Aim: among 10 films that contain magnesium, find one with a band gap of 3.333 eV, within 0.100 eV. Candidates are calculated one by one with PBEsol in VASP 6.6.1.

Known mean nearest-neighbour distance per candidate, taken from previous calculations:

```
candidate	crystal structure	film	mean nearest-neighbour distance (Å)
MgAu(110)	CsCl type	6.9 Å	2.7784
MgCdTe2(11-20)	R3m	6.9 Å	2.7538
MgZn2O3(100)	Cmc2_1	14.6 Å	1.9409
MgS(11-20)	wurtzite	18.1 Å	2.4169
Li10Mg2Cd5Ag3(100)	–	11 Å, Mg at the surface	2.7229
MgSnAs2(110)	I-42d	8.6 Å	2.5784
MgAl2Cu(001)	Cmcm	10.7 Å	2.5199
MgTiO3(001)	C2/m	19.1 Å	1.8988
MgGaIn2(110)	I-4m2	6.6 Å	3.0376
Mg2Sc(10-10)	P6_3/mmc	5.5 Å	3.0922
```

The choice of candidate relies on earlier results for films that contain magnesium, in which a larger mean nearest-neighbour distance mostly came with a smaller band gap.

1. Starting with MgCdTe2(11-20), the band gap comes out as 1.882 eV.
2. Being below the target, this result points to a crystal with a smaller mean nearest-neighbour distance. MgS(11-20), whose mean nearest-neighbour distance is 2.4169 Å, gives 3.349 eV.

That matches the target within tolerance. The search ends with this crystal.